# BeO (wurtzite): control of the minimum direct gap by variation of the biaxial strain in the (10-10) plane

Runs at different values of the biaxial strain in the (10-10) plane were performed with RPBE in Elk 10.4.9 in order to bring the minimum direct gap of BeO (wurtzite) to 7.60 eV, within 0.03 eV. Structural relaxation was carried out with PBEsol before the calculations reported here. The settings accessible to the calculations are restricted to 0, +0.8, +1.6 and +2.4 %.

The first calculation, at 0 %, gives 7.74 eV. With the first run placed at the extreme setting and its value too high, all remaining candidates lay on one side. Of these, +1.6 % was calculated next and yielded 7.42 eV. The straight line through the two latest values crosses the target at roughly +0.70 %. Accordingly, +0.8 % is chosen as the nearest available setting, and 7.60 eV is obtained. Since the deviation from 7.60 eV is within the tolerance, this setting was accepted and the search was terminated after three runs.